Calculations at the r2SCAN level in VASP 6.6.1 are used here to find at which biaxial strain in the (111) plane the maximum zone-centre phonon frequency without LO shift of HgSe (zinc blende) equals 126.52 cm⁻¹, within 0.80 cm⁻¹. At present, the calculations can be carried out at -2.4, -1.2, 0, +1.2 and +2.4 % only.

Starting at -1.2 %, the calculation gives 120.45 cm⁻¹. As the value is below the target and the direction is not yet known, a run at 0 % follows. The result is 115.47 cm⁻¹. Using a straight line through the two latest results gives about -2.7 %, and the run at -2.4 %, the nearest setting, gives 127.04 cm⁻¹. Here the result falls within the tolerance around the target 126.52 cm⁻¹, and the search ends.